**AlP (zinc blende): finding the pressure that gives the wanted density**

At which pressure does the density of AlP (zinc blende) come to 2.394 g/cm³, within 0.010 g/cm³? We run PBEsol calculations in ABINIT 10.8.3 to find out. At present the workflow accepts just the settings 0, 2, 4, 6 and 8 GPa.

We begin with a run at 0 GPa, which gives 2.345 g/cm³. The result so far is too low. Since pressure raises the density, the search moves to 2 GPa, which gives 2.397 g/cm³. This is within the tolerance, so the search ends. By interpolation, the setting for exactly 2.394 g/cm³ is about 1.88 GPa.